# Matching a target density across crystals that contain oxygen

Among 8 crystals that contain oxygen, we look for one with a density of 7.968 g/cm³ within 0.100 g/cm³. r2SCAN calculations in VASP handle one candidate after the other.

Each candidate comes with a known mean atomic mass, listed below.

| candidate | mean atomic mass (u) |
|---|---|
| LaLuIn2O6 (I-42m) | 64 |
| TaO4 (P4/mcc) | 49 |
| ZnCr2O4 (spinel) | 33 |
| HfTiV2O8 (Pm) | 38 |
| VO2 (Pbcn) | 28 |
| ScInBi2O6 (R3) | 67 |
| Ca3WO6 (P2_1/c) | 40 |
| BaRuO3 (cubic perovskite) | 57 |

This trend holds for crystals that contain oxygen in earlier results: as the mean atomic mass gets higher, the density mostly gets higher. It guides which candidate comes next. ZnCr2O4 comes first and gives a density of 5.325 g/cm³. Since the value is too low, we move to a higher mean atomic mass and calculate BaRuO3 (57 u), which yields 7.289 g/cm³. From a straight line through the last two points, the target lies at a mean atomic mass near 65 u. The nearest remaining crystal, LaLuIn2O6 at 64 u, returns 7.879 g/cm³. This crystal meets the target, and the search ends.